## A survey of films that contain hafnium for a chosen density of states near the Fermi level

We search among 11 films that contain hafnium for one whose density of states near the Fermi level equals 0.435 states/eV per atom to within 0.030 states/eV per atom. Each candidate is calculated in turn, using PBE in VASP 6.6.1. From earlier calculations, we know the mean nearest-neighbour distance of each candidate. The values are collected in the table below.

| candidate | crystal structure | film | mean nearest-neighbour distance (Å) |
|---|---|---|---|
| HfIrSi2(100) | Pmn2_1 | 8.1 Å | 2.4980 |
| ZrHf2CN2(10-10) | P-3m1 | 11.3 Å | 2.1784 |
| HfNi2Sb(10-10) | P6_3/mmc | 11.0 Å | 2.5111 |
| HfTiVN3(010) | Imm2 | 4.4 Å | 2.0982 |
| Hf4CN3(010) | C2/m | 4.8 Å | 2.2169 |
| MgHf(11-20) | WC type | 7.6 Å | 2.9497 |
| Zr4Hf2C3N3(100) | C2/m | 14.7 Å | 2.2287 |
| Hf3CN2(010) | Immm | 6.9 Å | 2.2211 |
| HfNi(001) | Cmcm | 8.1 Å | 2.5734 |
| HfTiSi4(010) | Amm2 | 7.2 Å | 2.4958 |
| ZrHfGe2(100) | Pmmn | 4.0 Å | 2.7601 |

Earlier results for films that contain hafnium show that those with a larger mean nearest-neighbour distance mostly have a higher density of states near the Fermi level as well. This trend guides the choice of which candidate to try next.

The search begins with Zr4Hf2C3N3(100), which yields 0.302 states/eV per atom.

That result is too low, so a crystal with a larger mean nearest-neighbour distance comes next: HfIrSi2(100), whose mean nearest-neighbour distance is 2.4980 Å. It gives 0.443 states/eV per atom.

With that, the search is over, since this crystal matches the target within the tolerance after two runs.